Which of 10 crystals that contain carbon has a Fermi velocity of 8.032 ×10⁵ m/s, within 0.100 ×10⁵ m/s? We calculate the Fermi velocity for one candidate at a time with WC in Quantum ESPRESSO 7.5.

Earlier calculations give the mean nearest-neighbour distance of each candidate, as listed below.

```
candidate,structure,mean nearest-neighbour distance (Å)
TaNbC2,P4/mmm,2.23
WC,zinc blende,2.02
HfTaC2,P4/mmm,2.26
NbC,rock salt,2.23
ZrNbCN,P4/mmm,2.24
MoC,WC type,2.18
ZrTaC2,P4/mmm,2.27
TiTaC2,P4/mmm,2.19
InC,P6_3/mmc,2.22
TiMoC,R3m,2.09
```

Among crystals that contain carbon, a larger mean nearest-neighbour distance mostly goes with a higher Fermi velocity, according to earlier results. The search uses this to choose among the candidates.

1. For the first candidate, ZrNbCN, the calculation yields a Fermi velocity of 7.856 ×10⁵ m/s.
2. Too low, so we turn to HfTaC2, whose mean nearest-neighbour distance of 2.26 Å is larger. It gives 7.974 ×10⁵ m/s.

That identifies the crystal in question, which ends the search after two runs.